**Choosing the strain along [001] under uniaxial stress for a set density of states near the Fermi level in Fe3CoB4 (Pm)**

This search looks for the strain along [001] under uniaxial stress that gives Fe3CoB4 (Pm) a density of states near the Fermi level of 0.740 states/eV per atom ± 0.004 states/eV per atom. The runs are made with PBEsol in VASP. The available settings are limited to -2, -1, 0, +1 and +2 %.

At 0 %, the first calculation gives 0.718 states/eV per atom. The value is too low. A single run gives no direction, so the next try is at −2 %. The result is 0.764 states/eV per atom.

A linear estimate from the last two runs puts the target at about −1.0 %. The closest setting on offer is −1 %. It gives 0.741 states/eV per atom. This meets the target of 0.740 states/eV per atom. The search took three runs.